## Thickness of a film with (001) faces and the mean nearest-neighbour distance of GeN2 (Pa-3)

The thickness of a film with (001) faces is sought at which the mean nearest-neighbour distance of GeN2 (Pa-3) comes to 1.605 Å, to within 0.001 Å. Runs use PBEsol with the unnamed plane-wave code. The entries for this crystal cover 4.7, 7, 9.4 and 11.7 Å and no other settings.

The search begins at 11.7 Å with a result of 1.617 Å. Because the first run, at the end of the range, gave too high a value, all remaining candidates lie on one side. The next is 9.4 Å, with a result of 1.614 Å. The last step went the right way but not far enough, so 7 Å is next. It gives 1.610 Å. Since the last step fell short in the right direction, the search moves on to 4.7 Å. The result is 1.605 Å. This satisfies the tolerance. No more settings are tried.